This section shows how to search a set of 15 crystals that contain aluminium for a mean nearest-neighbour distance of 1.956 Å, within 0.040 Å. The mean nearest-neighbour distance of each candidate is calculated in turn with PET-OMat-S in UPET. The following table lists the known mean atomic mass of each crystal.

| candidate | structure | mean atomic mass (u) |
|---|---|---|
| GaAlN2 | P4/mmm | 31.2 |
| AlPd4 | I4/m | 90.5 |
| AlAuS2 | P6_3/mmc | 72.0 |
| TaAl5Si2C4 | P-3m1 | 35.0 |
| Zr3AlN | Pm-3m | 62.9 |
| AlGa2InSb4 | P222 | 96.0 |
| TaMnAlCo | F-43m | 80.5 |
| AlGa4As3N2 | R3m | 55.9 |
| Al3Ga4BAs4N4 | P3m1 | 45.4 |
| Al2GaPN4 | I-42m | 26.3 |
| ScAlB2N4 | Pm | 18.7 |
| YbAl2Sb2 | P-3m1 | 94.1 |
| AlCuW2O8 | C2/c | 48.9 |
| TiAlCoCu | P4mm | 49.3 |
| MgMn6AlGa2As3 | P-6m2 | 57.3 |

For crystals that contain aluminium, earlier results suggest a simple rule: where the mean atomic mass is higher, the mean nearest-neighbour distance is mostly larger as well. We let this rule guide the search. Our starting candidate is TaMnAlCo, whose mean nearest-neighbour distance is found to be 2.571 Å. This is too high, so we next choose a crystal with a lower mean atomic mass: Al3Ga4BAs4N4, whose mean atomic mass is 45.4 u. It gives 1.972 Å. Its value matches the target of 1.956 Å within the tolerance, so this crystal is the one we sought.